**Biaxial strain in the (0001) plane as a control on the density of Al2NiAg (R3m)**

The aim here is to find the biaxial strain in the (0001) plane at which Al2NiAg (R3m) attains a density of 6.45 g/cm³, to within 0.03 g/cm³. The density is computed with PBEsol in VASP 6.6.1. Calculations are available only at the following settings: -3, -1.5, 0, +1.5 and +3 %.

At +1.5 %, the initial run returns 6.19 g/cm³.

The current value is too low, and the physics offers a clear guide here: stretching a crystal usually lowers its density. Following this, the search turns to −1.5 %, where the value is 6.45 g/cm³.

The value falls within the tolerance, and the search stops here, having used two runs.